Finding the strain along [1-100] under uniaxial stress at which BP (P6_3/mmc) reaches a target transverse strain

At which strain along [1-100] under uniaxial stress does the transverse strain of BP (P6_3/mmc) come to -0.08 %, within 0.01 %? This was determined from rev-vdW-DF2 calculations in VASP. Within this study, runs can be made at -1, -0.5, +0.5 and +1 % and at no other setting.

Starting from -1 %, we obtain 0.11 %.

At this stage the result was too high. It is known that a crystal that is stretched in one direction usually shrinks across it, so -0.5 % was chosen next, giving 0.05 %.

The linear estimate from the last two runs is about +0.58 %. Choosing the nearest setting, +0.5 %, gives -0.07 %.

No further settings were tried, as this value falls within the tolerance. The search thus required three runs.